Determination of the biaxial strain in the (0001) plane that gives Al2GaAs3 (P3m1) a specified strain normal to the plane

Calculations with PET-MAD-S 1.6+D3(BJ) in UPET are used to find the biaxial strain in the (0001) plane at which the strain normal to the plane of Al2GaAs3 (P3m1) comes to 1.00 %, to within 0.10 %. Calculations are available only at -2.4, -1.2, +1.2 and +2.4 %.

Initially, a run is made at +1.2 %. It returns -0.57 %. So far the result is too low. It is known that a crystal that is stretched in a plane usually gets thinner across it. The search therefore moves to -2.4 %, and the result there is 1.24 %. With the target enclosed by the runs at -2.4 % and +1.2 %, the next calculation is placed between them, at -1.2 %. It yields 0.61 %. The search ends without a setting that satisfies the tolerance. Settings -2.4 % and -1.2 % are neighbours, and the target of 1.00 % lies between their results. Of these, -2.4 % comes closest, at 1.24 %. Interpolating linearly, the target would be reached near -1.9 %.